# Screening crystals that contain cadmium for a set value of maximum zone-centre phonon frequency without LO shift

The goal is a crystal with a maximum zone-centre phonon frequency without LO shift of 355 cm⁻¹, within 10 cm⁻¹, from among 11 crystals that contain cadmium. Each candidate is computed separately using PET-OMat-S in UPET.

The mean nearest-neighbour distance of each candidate is known from earlier calculations and is listed below.

```
candidate,structure,mean nearest-neighbour distance (Å)
MgCdHgO3,Cmc2_1,2.0820
CdAu2GeTe4,I-42m,2.7325
Mn2CdSb,P-6m2,2.7602
CdZnS2,R3m,2.4111
Mg3Zn3Cd2S8,Cmm2,2.4257
BaCd3O4,Cmmm,2.3196
Mg3Zn2CdSe6,P3m1,2.5481
CdCuO2,P4/mmm,2.2698
MgZnCd2S4,Pm,2.4428
Mg2Cd4SeS5,P3m1,2.5299
CdSn3S4,Pm-3m,2.8855
```

Earlier results for crystals that contain cadmium show that those with a larger mean nearest-neighbour distance mostly have a lower maximum zone-centre phonon frequency without LO shift. This guides the choice.

The search starts with BaCd3O4, which gives 497 cm⁻¹. To bring the value down, a candidate with a larger mean nearest-neighbour distance is taken: Mg3Zn2CdSe6, at 2.5481 Å. The result is 311 cm⁻¹. By a linear estimate from the last two results, the target corresponds to a mean nearest-neighbour distance near 2.4940 Å. Mg2Cd4SeS5, with 2.5299 Å, is the closest remaining candidate and gives 362 cm⁻¹. This is the crystal sought. The search ends after three runs.